At which strain along [001] under uniaxial stress does the density of VCr2As2I2 (C2/m) come to 5.861 g/cm³, within 0.004 g/cm³? Calculations with PBEsol, run in the unnamed code, are used to find out. The settings open to calculation are limited to 0, +0.8, +1.6 and +2.4 %.

Starting at 0 %, the result is 5.919 g/cm³. At this stage the result is too high. It is known that stretching a crystal usually lowers its density, so the search moved to +0.8 %, which gave 5.891 g/cm³. On a linear estimate from the two latest runs, the target lies near +1.66 %. The nearest setting is +1.6 %, giving 5.862 g/cm³. As this is within the tolerance around the target, the search ends.